The lattice parameter c of Fe2Si (P6_3/mmc) is to be brought to 4.826 Å, within 0.002 Å, by a suitable choice of pressure. The calculations use MACE-MPA-0 in MACE 0.3.16. Calculations can be run only at the settings 0, 1.5, 3 and 6 GPa, so the answer has to be taken from among these values.

The result of the first run, at 0 GPa, is 4.852 Å. Here the value is too high, and pressure usually shortens the lattice parameters. This points to 1.5 GPa as the next setting, which yields 4.839 Å. A linear estimate from the last two results places the target near 3.0 GPa, so the next run is at 3 GPa, the closest setting. It gives 4.826 Å. This meets the target of 4.826 Å within the tolerance, and no further runs are needed.